## Dependence of the volume per atom of MgCN2 (R-3m) on the biaxial strain in the (0001) plane

At what biaxial strain in the (0001) plane does the volume per atom of MgCN2 (R-3m) come to 11.092 Å³, within 0.030 Å³? To find out, calculations were run with PBEsol in Quantum ESPRESSO. Calculations are available only at the settings -1.2, 0, +1.2 and +2.4 %.

At 0 %, the first calculation yields 10.857 Å³.

At this stage the value was too low. It is known that stretching a crystal usually gives it more volume. The search therefore turned to +2.4 %, and the result was 11.298 Å³.

From the last two runs, a linear estimate puts the target at roughly +1.3 %. At +1.2 %, the nearest setting available, the result is 11.077 Å³.

This is close enough to the target of 11.092 Å³, and the search stops.